Among 14 films that contain magnesium, which has an ionisation energy of 3.9 eV, within 0.1 eV? To find out, we calculated the ionisation energy of one candidate at a time with HSE06 in the unnamed code.

The table below gives the band gap for each candidate, as obtained in earlier calculations.

\begin{tabular}{lrrr}
\hline
candidate & crystal structure & film & band gap (eV) \\
\hline
MgSn2Pb2Se5(100) & Imm2 & 8.3 Å & 1.51 \\
SrMg2As2(10-11) & P-3m1 & 16.9 Å & 2.03 \\
MgGeO3(10-11) & R-3 & 4.1 Å & 4.45 \\
MgNiO3(0001) & R-3 & 4.5 Å & 3.36 \\
MgVO3(010) & Cmcm & 20.3 Å & 3.59 \\
Mg2AlAgS4(100) & I-42m & 8.5 Å & 2.48 \\
MgSiO3(110) & Cmcm & 10.3 Å & 5.14 \\
Mg2CdSeS2(010) & Cmc2\_1 & 10.7 Å & 3.37 \\
Mg2Cd3Te3Se2(010) & Cm & 6.7 Å & 2.66 \\
Mg3N2(10-10) & P6\_3/mmc & 9.0 Å & 1.24 \\
MgZnTe2(110) & I-42d & 20.0 Å & 2.85 \\
Mg2V2O7(110) & C2/m & 15.1 Å & 4.42 \\
Sr2MgSb2(100) & Cmc2\_1 & 9.5 Å & 1.07 \\
Mg2Zn2HgSe5(100) & I-4m2 & 8.3 Å & 2.23 \\
\hline
\end{tabular}

Among films that contain magnesium, a larger band gap mostly goes with a higher ionisation energy, according to earlier results. This guides which candidate to try next.

For the first candidate, MgVO3(010), the calculation yields an ionisation energy of 6.7 eV. This is above the target, so we turned to Mg3N2(10-10), whose band gap of 1.24 eV is smaller. Its result is 3.9 eV. Mg3N2(10-10) meets the target with 3.9 eV, after two runs.